This entry tracks a search over biaxial strain in the (010) plane for W3MoSi8 (Cmmm). The target is a mean nearest-neighbour distance of 2.5597 Å within 0.0010 Å, and each run uses PET-MAD-S 1.6 in UPET. We can run at 0, +1.2, +2.4 and +3.6 %, with nothing in between.

First run at 0 %: 2.5876 Å. With the starting run at the edge of the range and its value too high, all remaining candidates lie on one side. Result for +2.4 %: 2.5693 Å. The target should fall at about +3.7 %, going by a straight line through the last two runs. +3.6 % is the nearest available choice and gives 2.5603 Å. Close enough to 2.5597 Å. Done after three runs.